Target: a maximum zone-centre phonon frequency without LO shift of 346.0 cm⁻¹ for SiGe4Sn3 (P3m1), within 0.8 cm⁻¹. Setting varied: biaxial strain in the (11-20) plane. Each run is calculated with PBE in the unnamed plane-wave code. Calculations can be performed at -1.5, -1, -0.5 and 0 % only.

The first run, at 0 %, gives 344.4 cm⁻¹. With the first run at an end of the range and its value too low, only one direction is left to explore. The workflow continues with -0.5 %: 348.4 cm⁻¹. Between -0.5 % and 0 % the result passes the target of 346.0 cm⁻¹, but both values stay outside the tolerance and no further setting is available. The best result is 344.4 cm⁻¹, at 0 %. A straight line through the two results reaches the target at about -0.20 %.